For 9 crystals of space group Imm2, the aim is to find one with a shear modulus of 72.6 GPa (tolerance 2.0 GPa). The shear modulus was obtained one candidate at a time, using PET-MAD-S 1.6 in UPET.

Values of mean nearest-neighbour distance known from earlier calculations are listed below for each candidate:

```
candidate,mean nearest-neighbour distance (Å)
Al3Ga2As2P3,2.3835
Al3As2P,2.4051
Hf3Ge3N8,1.9587
AlIn2SbP2,2.5324
Zn2BeS3,2.1852
ScHfV2W2,2.7854
Zn3Cd4Te7,2.7199
SnPb2C3,2.2240
Ti2Mo2CN,2.0355
```

Earlier results for crystals of space group Imm2 indicate that those with a larger mean nearest-neighbour distance mostly have a lower shear modulus, and the choice was guided by this. The search begins with Al3As2P. Its shear modulus comes out as 42.3 GPa. Too low a value is obtained, so the search moves to a smaller mean nearest-neighbour distance. Ti2Mo2CN, at 2.0355 Å, gives 91.0 GPa. A linear estimate from the last two results places the target near a mean nearest-neighbour distance of 2.1751 Å. The closest remaining candidate is Zn2BeS3, at 2.1852 Å, which gives 44.0 GPa. No crystal meeting the criterion was identified in three runs. The required mean nearest-neighbour distance is estimated to lie between 2.0355 Å and 2.1852 Å, judging from the results obtained and the rule followed in the search. None of the candidates not yet computed has a value in that range. The best result was recorded for Ti2Mo2CN: 91.0 GPa.